## Reaching a target lattice parameter b in ZrTaNb4N6 (C2/m) by varying the pressure

Which pressure gives ZrTaNb4N6 (C2/m) a lattice parameter b of 3.1342 Å, within 0.0010 Å? We find out by calculation with PET-OMat-S in UPET 0.3.1. Only the settings 0, 2.5, 5 and 7.5 GPa are open to us.

The starting point is 0 GPa. There the value is 3.1432 Å. So far the value is too high. We know that pressure usually shortens the lattice parameters. The search therefore moves to 2.5 GPa. The result is 3.1347 Å. That result is close enough to the target of 3.1342 Å. The search stops here.